A mean nearest-neighbour distance of 2.746 Å, to within 0.020 Å, is sought among 15 crystals that contain antimony. Each candidate in turn is calculated with PET-OMat-S in UPET 0.3.1.

Known values of mean atomic mass for the candidates are as follows.

```
candidate     structure  mean atomic mass (u)
SbF3              Fm-3m                  44.7
LaZnAuSb2          P3m1                 129.0
Li2Sb            P4/nmm                  45.2
La2AgAuSb4        P-4m2                 133.7
CdSbS2Cl           Pnma                  66.7
TaNbGe2BiSb        Imm2                 125.0
Ga2TlSb3          I-4m2                 118.2
Ga3In3Sb2As4         Cm                  91.4
AlGa2InSb4         Amm2                  96.0
Nb4SbAsN2            Pc                  74.5
Al2In3Sb3As2       Imm2                  91.4
InSbAsP            Pmm2                  85.6
Ga2In2Sb3P          R3m                  95.7
CoPdSbAs           Pmm2                  90.5
Ga3Sb2N              Cc                  77.8
```

For crystals that contain antimony, previous results indicate that the mean atomic mass and the mean nearest-neighbour distance tend to rise together, a higher mean atomic mass mostly accompanying a larger mean nearest-neighbour distance. The next candidate is chosen with this in mind. The first candidate is CdSbS2Cl, with a mean nearest-neighbour distance of 2.577 Å. The result is below the target, which points to a crystal with a higher mean atomic mass. CoPdSbAs, whose mean atomic mass is 90.5 u, gives 2.516 Å. The value for CoPdSbAs departs from the target, contrary to expectation from its mean atomic mass. Other factors play a part, and the search proceeds. Since the result falls short of the target, Ga2TlSb3 is chosen next for its higher mean atomic mass of 118.2 u. Its value is 2.746 Å. That is within the tolerance: Ga2TlSb3 gives 2.746 Å, and three runs were needed in all.